The aim was to identify the share of P replaced by Sb at which InP (zinc blende) has a bulk modulus of 52 GPa, within 1 GPa. To this end, PBEsol calculations were carried out with VASP 6.6.1. The available settings are restricted to 0, 25, 50, 75 and 100 %.

At 75 %, a value of 47 GPa was obtained.

As the result fell short of the target and one run does not indicate the direction, a second calculation was performed at 100 %, yielding 43 GPa.

A straight line through the last two runs reaches the target at about 44 %. The nearest available setting, 50 %, gave 52 GPa.

At 50 %, the value of 52 GPa agrees with the target of 52 GPa, so no further runs were needed beyond these three runs.